**A wanted mean nearest-neighbour distance for MoS2 (single layer) by adjusting the share of Mo replaced by W**

Calculations with PBEsol in VASP are used to find the share of Mo replaced by W at which the mean nearest-neighbour distance of MoS2 (single layer) equals 2.396 Å within 0.001 Å. The choice is limited to 0, 25, 50, 75 and 100 %, since calculations are possible at these settings and at no others.

At 100 %, the first calculation gives 2.399 Å. The opening run, at the extreme setting, gave a value above the target. That leaves settings on a single side, and 50 % came next, with a result of 2.394 Å. The last two runs, joined by a straight line, point to about 70 %. At 75 %, the nearest available setting, the result is 2.397 Å. That result is within the tolerance, and the search stops after three runs.